### Locating a prescribed work function within films with (11-20) faces that contain copper

We seek, among 10 films with (11-20) faces that contain copper, a crystal whose work function is 4.625 eV, to within 0.040 eV. Candidates are calculated one after another with PBEsol in the unnamed code. Previous calculations supply the mean nearest-neighbour distance for all candidates. They are listed below.

| candidate | crystal structure | film | mean nearest-neighbour distance (Å) |
|---|---|---|---|
| Sr5Al3Cu2Ge5(11-20) | – | 11 Å, Cu at the surface | 2.65 |
| CuSiAsS(11-20) | R3m | 5.6 Å | 2.21 |
| ThCu2(11-20) | P6/mmm | 10.8 Å | 2.64 |
| MgZnCuP2(11-20) | – | 8 Å, Cu at the surface | 2.36 |
| Al3Ga3Cu3Ir(11-20) | – | 8 Å, Ga at the surface | 2.45 |
| Al3Cu2(11-20) | P-3m1 | 6.1 Å | 2.48 |
| Al2CuAg(11-20) | P-6m2 | 4.3 Å | 2.49 |
| CoNiCu(11-20) | P3m1 | 6.2 Å | 2.37 |
| Al6Cu3Ir(11-20) | P3m1 | 6.2 Å | 2.46 |
| AlCu(11-20) | WC type | 5.5 Å | 2.46 |

Among films with (11-20) faces that contain copper, a larger mean nearest-neighbour distance has in earlier results mostly gone together with a smaller work function. The search draws on this tendency.

1. For ThCu2(11-20), the first candidate, the calculation yields 3.781 eV.
2. This is too low, so a crystal with a smaller mean nearest-neighbour distance comes next. It is Al3Ga3Cu3Ir(11-20), with a mean nearest-neighbour distance of 2.45 Å, and it gives 4.695 eV.
3. The value lies above the target. A larger mean nearest-neighbour distance is called for, and Al6Cu3Ir(11-20), at 2.46 Å, gives 4.646 eV.

This meets the target of 4.625 eV within the tolerance. The crystal sought has been found after three runs.